## MgZnCd2Te4 (Cm): electron affinity controlled by thickness of a film with (010) faces

Target: an electron affinity of 3.58 eV ± 0.03 eV for MgZnCd2Te4 (Cm). Setting varied: thickness of a film with (010) faces. Method: PBE, run in SIESTA. The accessible settings are limited to 4.6, 6.9, 9.2 and 11.5 Å.

The first run, at 6.9 Å, gives 3.40 eV. Since the value is too low and the direction is not yet known, the next run is at 9.2 Å. It gives 3.49 eV.

Since the last step fell short, the search goes on to 11.5 Å, which gives 3.57 eV. This matches the target of 3.58 eV within the tolerance, so the search ends after three runs.